Finding the pressure that gives NiPd3Ge4 (Pm) a target mean nearest-neighbour distance

Runs with PBEsol in GPAW 26.7.0 are used to find the pressure at which the mean nearest-neighbour distance of NiPd3Ge4 (Pm) equals 2.411 Å within 0.002 Å. Calculations are available only at the following settings: 0, 2.5, 5, 7.5 and 10 GPa.

Starting at 0 GPa, the run gives 2.437 Å. The value so far is too high. Since pressure usually brings the atoms closer together, the next run moves to 5 GPa, which gives 2.418 Å. The last two runs, joined by a straight line, point to about 6.8 GPa. The run at 7.5 GPa, the nearest setting, gives 2.410 Å. This lies within the tolerance of the target, so the search ends after three runs.

The runs described above are gathered here, with the earliest first.

<table>
<tr><th>pressure (GPa)</th><th>mean nearest-neighbour distance (Å)</th></tr>
<tr><td>0</td><td>2.437</td></tr>
<tr><td>5</td><td>2.418</td></tr>
<tr><td>7.5</td><td>2.410</td></tr>
</table>